This search looks among 10 crystals of space group P6_3/mmc for an effective hole mass of 0.213 mₑ, within 0.040 mₑ, calculating one candidate at a time with LDA in SIESTA 5.4.2. From earlier calculations, the minimum direct gap is known for every candidate:

\begin{tabular}{lr}
\hline
candidate & minimum direct gap (eV) \\
\hline
NaTaO2 & 1.53 \\
LiYO2 & 3.38 \\
RbMgBO3 & 4.26 \\
InS & 0.72 \\
MoSe2 & 1.48 \\
KMgBO3 & 4.23 \\
Zr2SN2 & 1.54 \\
Na3Sb & 0.50 \\
LiTaO2 & 1.93 \\
LiNbO2 & 1.65 \\
\hline
\end{tabular}

Earlier results for crystals of space group P6_3/mmc show that those with a larger minimum direct gap mostly have a larger effective hole mass, and this guides the choice. LiTaO2 is the first candidate. Its effective hole mass is 0.617 mₑ. Na3Sb follows, as its minimum direct gap of 0.50 eV is smaller and the last result was too high. The result is 0.214 mₑ. That value lies within the tolerance, and the search among crystals ends here after two runs.